Using PET-OMAD-S in UPET 0.3.1, we vary the pressure for Zr (hcp) until its maximum zone-centre phonon frequency without LO shift comes to 180.69 cm⁻¹, within 1.00 cm⁻¹. Keep in mind that runs can be done only at 0, 1.5, 3 and 4.5 GPa.

At 3 GPa, the first result is 174.06 cm⁻¹.
This is too low, and one run does not tell us which way to go. A second run at 4.5 GPa gives 180.27 cm⁻¹.
This is within the tolerance, so the search ends here.